We want the strain along [010] under uniaxial stress at which SiGeSn2O8 (Cmmm) has a volume per atom of 10.23 Å³, to within 0.01 Å³, and we find it with MACE-MPA-0+D3(BJ) calculations in MACE 0.3.16. The possible settings are -3, -2, -1 and 0 %. Runs at other values are not an option.

A first calculation at -1 % yields 10.39 Å³.

The value so far is too high. Since stretching a crystal usually gives it more volume, the next setting to try is -2 %, which gives 10.31 Å³.

The last two runs, joined by a straight line, reach the target at roughly -3.0 %. So the next run is at -3 %, the nearest setting available, giving 10.23 Å³.

With this result inside the tolerance, the search is complete after three runs.